### Screening crystals that contain magnesium for band gap

The search looks among 14 crystals that contain magnesium for one with a band gap of 2.1 eV, within 0.3 eV. Candidates are calculated one by one with HSE06 in the unnamed plane-wave code. Before these calculations, all structures had been relaxed with r2SCAN. Below, each candidate is listed with its known mean atomic mass.

```
candidate,mean atomic mass (u)
Sr2MgCd3Bi2Sb2 (Cm),119.8
MgSO4 (Cmcm),20.1
MgO (rock salt),20.2
SrMgCdBiSb (P3m1),111.0
MgCd3Ge2 (Pn-3m),84.5
MgTe (zinc blende),76.0
MgF2 (rutile),20.8
Mg3CdGe2 (Pn-3m),55.1
Sr2Mg3CdBi2Sb2 (Cm),102.2
MgZn2O3 (P3m1),33.8
Mg2Ge (antifluorite),40.4
MgCdO2 (P4/nmm),42.2
MgSn2O3 (P3m1),51.6
MgCd2O3 (P3m1),49.5
```

Among crystals that contain magnesium, a higher mean atomic mass has mostly gone with a smaller band gap in earlier results. The search uses this to pick the next candidate.

The first candidate is MgZn2O3, with a band gap of 3.0 eV.

The target lies below this value, so MgCdO2, at a higher mean atomic mass of 42.2 u, is calculated next: 2.2 eV.

The search ends with this crystal, which meets the target of 2.1 eV after two runs.